The aim is to find the share of Ge replaced by C for which Ge (diamond) has a longitudinal speed of sound of 5.7 km/s, to within 0.7 km/s. Calculations with SevenNet-0, carried out in SevenNet, serve this purpose. Only the settings 0, 50, 87.5 and 100 % are accessible to calculation.

At 100 %, the first run produces a value of 14.7 km/s.

The search began at the edge of the range of settings, where the computed value proved too high. All remaining candidates lie on a single side, and among them 87.5 % is examined next, with a result of 10.5 km/s.

The last step went in the right direction but not far enough. The next run is therefore made at 0 %, further along, and gives 3.4 km/s.

A linear estimate based on the last two results places the target near 28 %. The run is therefore made at 50 %, the closest available setting, and yields 7.1 km/s.

The search ends without a setting that meets the tolerance. The target of 5.7 km/s falls between the values obtained for 0 % and 50 %, two neighbouring settings, and the nearer result is that of 50 %, namely 7.1 km/s. Interpolating linearly between them gives an estimate of about 31 %.